Isotropic strain required for a target volume per atom in AlAs (zinc blende)

For AlAs (zinc blende), the isotropic strain is varied until the volume per atom is within 0.3 Å³ of 23.4 Å³. The runs use PBE in the unnamed code. Only the following settings can be computed: -4.93, 0, +1.67 and +3.11 %.

The initial run is at +1.67 %. It gives 24.7 Å³. The value so far is too high. Since a stretched lattice has more volume per atom, the next setting is 0 %, which gives 23.5 Å³. The value falls inside the tolerance, which ends the search.